Here I look among 12 crystals that contain nitrogen for one with a transverse speed of sound of 2.500 km/s within 0.300 km/s, calculating each candidate in turn with PBEsol in VASP. For each candidate I already know the volume per atom from earlier calculations:

| candidate | structure | volume per atom (Å³) |
|---|---|---|
| Al4As3N | Pmm2 | 18.968 |
| Sc3Ga5N8 | I-4m2 | 12.445 |
| Li5TiAs2N | P4/mmm | 13.405 |
| LaVBN | P4/nmm | 13.787 |
| Al4AsPN2 | P-42m | 15.168 |
| In4P3N | P-43m | 22.580 |
| TiGa3N4 | Pm-3m | 9.618 |
| Sc4InN5 | I4/mmm | 11.493 |
| BN | zinc blende | 5.869 |
| GaIn3N4 | Pm-3m | 11.924 |
| AsNO | I2_12_12_1 | 15.075 |
| B4PN3 | P-43m | 7.273 |

In earlier results for crystals that contain nitrogen, the transverse speed of sound is mostly lower when the volume per atom is larger. This tells me which candidate to try.

I start with GaIn3N4, whose transverse speed of sound comes out as 3.616 km/s. Too high. I move to a larger volume per atom and choose LaVBN (13.787 Å³), which gives 3.235 km/s. Linear estimate: a volume per atom of about 17.381 Å³. Among the remaining crystals Al4As3N is closest, with 18.968 Å³, and I find 3.449 km/s. The result for Al4As3N moved away from the target, against the rule of thumb. So the volume per atom is not all that counts, and I continue the search. To bring the value down I need a larger volume per atom, so I calculate In4P3N (22.580 Å³) and find 2.502 km/s. With this I have found the crystal for the target of 2.500 km/s after four runs.